## Volume per atom of BaTeCNCl (P2_1/m) as a function of biaxial strain in the (100) plane

We search for the biaxial strain in the (100) plane that brings the volume per atom of BaTeCNCl (P2_1/m) to 27.893 Å³ within 0.080 Å³, using PET-OMat-S in UPET 0.3.1. The setup permits calculations at -2.4, -1.2, 0, +1.2 and +2.4 % and at no other settings.

Starting at 0 %, the result is 28.222 Å³. The current result is too high, and stretching a crystal usually gives it more volume. The search therefore tries −1.2 % next and obtains 27.858 Å³. That result meets the tolerance, and the search ends after two runs. Between the calculated points, the value reaches exactly 27.893 Å³ at roughly −1.08 %.